Finding the pressure at which TaS2 (R-3m) reaches a target mean nearest-neighbour distance

The aim is to find the pressure at which TaS2 (R-3m) has a mean nearest-neighbour distance of 2.4487 Å, to within 0.0010 Å. I use r2SCAN+D3(BJ) in VASP. Runs are available at 0, 2, 4 and 6 GPa and at no other settings.

Starting at 6 GPa, I get 2.4425 Å.

The value so far is too low. Since pressure usually brings the atoms closer together, I moved to 4 GPa, which gives 2.4494 Å.

It matches the target of 2.4487 Å within the tolerance. Search complete.